Among 10 crystals of three elements, one is sought whose elastic constant C33 lies within 7.00 GPa of 200.52 GPa. Candidates are calculated one after the other, using MACE-MPA-0 in MACE.

The volumes per atom of the candidates come from earlier calculations. They are as follows.

| candidate | structure | volume per atom (Å³) |
|---|---|---|
| LaNbC2 | P4/mmm | 14.9 |
| TiRuSi4 | R-3m | 15.3 |
| SrTiO3 | R3m | 12.4 |
| Mg3Mn2Ni | P4/mmm | 16.2 |
| CdPbTe2 | P3m1 | 42.5 |
| AgBO2 | I-42d | 9.5 |
| Pb3SeS2 | P-3m1 | 28.3 |
| Sc2InP3 | P-6m2 | 19.9 |
| BeNiCu2 | P4/mmm | 10.7 |
| SrSnO2 | R3m | 19.2 |

Earlier data on crystals of three elements link the volume per atom to the elastic constant C33. A larger volume per atom there mostly means a lower elastic constant C33. This directs the search.

The search starts with CdPbTe2. The result is 43.56 GPa.

Too low. Pb3SeS2 is chosen next for its smaller volume per atom of 28.3 Å³. The result is 67.97 GPa.

The result is below the target. The next candidate should have a smaller volume per atom. Mg3Mn2Ni, at 16.2 Å³, gives 73.50 GPa.

This is too low. A crystal with a smaller volume per atom is next: AgBO2, with 9.5 Å³. It gives 228.84 GPa.

Linear estimate from the last two results: volume per atom of about 10.7 Å³. Nearest remaining candidate: BeNiCu2, at 10.7 Å³. Result: 204.18 GPa.

This crystal is the match. The search took five runs.